Target: a Debye temperature of 293.5 K ± 9.0 K, sought among 10 crystals of four elements. Each candidate is a separate PET-MAD-S 1.6 calculation in UPET. Earlier calculations give the following values of mean nearest-neighbour distance for the candidates:

```
candidate    structure  mean nearest-neighbour distance (Å)
Hf2Ti6CN3         C2/m                               2.1202
Hf3Nb3CN5         P2/m                               2.2125
Ga3In3AsP5        P3m1                               2.4364
Ga2BSbP2            P1                               2.1761
NaLiTa2O4        P-3m1                               2.1530
AlGa3Sb2As2       Pmm2                               2.5439
Al2In3As2P3         Cm                               2.4423
MgZn5Se3S3        P3m1                               2.3760
ZrVCN           P4/mmm                               2.1707
WMoAsP3             Cm                               2.3198
```

Earlier work on crystals of four elements suggests that their mean nearest-neighbour distances and Debye temperatures mostly move in opposite directions, a larger mean nearest-neighbour distance going with a lower Debye temperature. That guided the selection here.

1. A first calculation for Al2In3As2P3 returns 319.4 K.
2. Too high. Moving to a larger mean nearest-neighbour distance, the search takes AlGa3Sb2As2, at 2.5439 Å, which returns 294.2 K.

As this is close enough to the target of 293.5 K, no further crystals were examined.